The question was what pressure brings the lattice parameter a of MgZn3S4 (Pm-3m) to 4.9649 Å, give or take 0.0070 Å. I searched for the answer with LDA in SIESTA. The settings available to me are 0, 2.5, 5, 7.5 and 10 GPa, and nothing in between.

I began with 0 GPa, which gave 5.0359 Å. The value so far was too high. Since pressure usually shortens the lattice parameters, I knew which side to go to, and the next run at 5 GPa gave 4.9624 Å.

This meets the target of 4.9649 Å within the tolerance, and I ended the search after two runs. Exactly 4.9649 Å should be reached near 4.83 GPa, interpolating between the results.